**Which of the crystals that contain carbon reaches a target minimum direct gap**

Which of 10 crystals that contain carbon has a minimum direct gap of 6.52 eV, within 0.10 eV? We calculate the minimum direct gap candidate by candidate with PBE in Quantum ESPRESSO.

Earlier calculations give the mean nearest-neighbour distance for every candidate, as the following table shows.

| candidate | structure | mean nearest-neighbour distance (Å) |
|---|---|---|
| TiSiC2 | R3m | 1.939 |
| Li4SiCO6 | C2 | 1.622 |
| TiC | zinc blende | 2.048 |
| GeC | wurtzite | 1.991 |
| SnC | R3m | 2.200 |
| ZrC | P6_3mc | 2.193 |
| ZrSiC2 | R3m | 1.982 |
| SiCO4 | P2_1 | 1.424 |
| Si2GeC5 | Cm | 1.749 |
| LiAlC | P6_3/mmc | 2.196 |

Among crystals that contain carbon, a larger mean nearest-neighbour distance has mostly gone together with a smaller minimum direct gap in earlier results, and the search makes use of this. We start with TiSiC2. The calculation gives 1.38 eV. Too low. Next comes SiCO4, with a smaller mean nearest-neighbour distance of 1.424 Å. We obtain 6.47 eV. With its value inside the tolerance around the target of 6.52 eV, this crystal completes the search after two runs.